Here is our question. Which of 13 crystals of space group P2 has a formation energy of -1.947 eV/atom, within 0.100 eV/atom? We calculate the formation energy for one candidate at a time, using PBE in GPAW 26.7.0.

The next table shows one known value per candidate. It is the volume per atom, taken from earlier calculations.

| candidate | volume per atom (Å³) |
|---|---|
| ZrTaSi2Ge2 | 16.4 |
| GeSn | 23.8 |
| MgCdWMoO8 | 12.1 |
| Zr2TiMoSi8 | 15.2 |
| MgZnW2O8 | 11.3 |
| InCu3O2 | 16.2 |
| BaCaAl7Ga | 22.6 |
| ZrHfGe2O8 | 12.6 |
| SnSiO4 | 15.8 |
| ZrSiO4 | 18.7 |
| TaVMoSi6 | 13.8 |
| MgCdMo2O8 | 12.1 |
| CaHfTa2O8 | 12.7 |

We can use earlier results for crystals of space group P2. In these, a larger volume per atom usually comes with a higher formation energy. So the volume per atom helps us choose. Let us begin with GeSn. Its formation energy is 0.162 eV/atom. The result is above what we want. We turn to InCu3O2, which has a smaller volume per atom of 16.2 Å³. Its calculation gives -0.397 eV/atom. This result is too high. So we pick a crystal with a smaller volume per atom. We choose MgZnW2O8, whose volume per atom is 11.3 Å³. It gives -2.177 eV/atom. This falls short of the target. Next we look for a larger volume per atom. We take MgCdWMoO8, whose volume per atom is 12.1 Å³. It yields -2.055 eV/atom. By a straight line through the last two points, the target lies near 12.8 Å³ in volume per atom. CaHfTa2O8 (12.7 Å³) is nearest and gives -3.080 eV/atom. The result for CaHfTa2O8 moved away from the target. This goes against the rule of thumb. So the volume per atom is not all that counts. We continue the search. Since the value is too low, the next candidate is SnSiO4, whose volume per atom is larger (15.8 Å³). Result: -1.992 eV/atom. This is the crystal we were looking for. The search stops here.